Selecting from crystals that contain tantalum by Debye temperature

Calculations with SevenNet-0 in SevenNet, done for one candidate at a time, are used to find which of 13 crystals that contain tantalum has a Debye temperature of 310.93 K, within 10.00 K.

From earlier calculations, the mean nearest-neighbour distance of every candidate is already known, as listed below.

```
candidate	mean nearest-neighbour distance (Å)
TaNb2Al7Co2 (Cm)	2.664
KNaTa2O6 (P4/mmm)	2.162
Na2TaNbO6 (P4/mmm)	2.159
TaAlCoIr (P4mm)	2.536
TaAl12 (Im-3)	2.769
Ti2TaNbN4 (Pmm2)	2.155
TaBi2SbO8 (Cm)	2.036
TaNbMoP3 (R3)	2.514
TaNbP2 (Imm2)	2.527
TaMo (CsCl type)	2.802
HfTiTaCo9 (P4mm)	2.540
Sr2TiTaO6 (Fm-3m)	2.172
TaNbAl2O8 (Immm)	1.955
```

Since earlier results for crystals that contain tantalum show a lower Debye temperature mostly where the mean nearest-neighbour distance is larger, the candidates are chosen with this in mind.

1. First comes TaAlCoIr, whose Debye temperature comes out as 247.35 K.
2. For TaNbMoP3, chosen for its smaller mean nearest-neighbour distance of 2.514 Å after a result that was too low, the calculation gives 396.12 K.
3. This is too high, so a crystal with a larger mean nearest-neighbour distance comes next: TaNbP2, whose mean nearest-neighbour distance is 2.527 Å. It gives 378.37 K.

No untried candidate has a mean nearest-neighbour distance between 2.527 Å and 2.536 Å, which is where the results and the search rule place the wanted crystal. The search therefore stops here. Of the crystals computed, TaAlCoIr came closest, with 247.35 K.